There are 12 crystals of space group Pmn2_1. We need one with a density of 3.78 g/cm³ within 0.20 g/cm³. Each candidate is run separately with r2SCAN in VASP 6.6.1. The search starts from the known mean atomic mass of each crystal, listed here.

| candidate | mean atomic mass (u) |
|---|---|
| ZnCu2GeSe2S2 | 60.9 |
| NiRuGe2 | 76.3 |
| MgZnO2 | 30.4 |
| AlCuTe2 | 86.4 |
| In6FeOs | 116.9 |
| AlInP2 | 50.9 |
| CdSnP2 | 73.3 |
| MnCu2SiS4 | 42.3 |
| B2PN | 16.7 |
| TiVNiGe | 57.5 |
| FeOF | 30.3 |
| SiGe2 | 57.8 |

For crystals of space group Pmn2_1, earlier results show a trend: those with a higher mean atomic mass mostly have a higher density. The search uses this.

Start: In6FeOs, with a density of 8.88 g/cm³. Above target. Next candidate: MnCu2SiS4, whose mean atomic mass is lower at 42.3 u. Result: 3.82 g/cm³. This crystal fits the target 3.78 g/cm³. The search ends here, after two runs.